Goal: a volume per atom of 29.12 Å³ for AlSb (zinc blende), within 0.01 Å³, set by strain along [110] under uniaxial stress. All runs are PET-OMAD-S calculations in UPET 0.3.1. Calculations can be set up at -1.5, -0.75, 0, +0.75 and +1.5 % and at no other settings.

Starting at 0 % gives 29.15 Å³. The value is too high. Since stretching a crystal usually gives it more volume, the next run uses -0.75 %, which gives 29.08 Å³. Look at -0.75 % and 0 %. No other setting lies between them. The target of 29.12 Å³ falls between their results. But both results miss the tolerance. So the search ends with 0 % as the closest, at 29.15 Å³. Drawing a straight line between the two results gives about -0.32 %.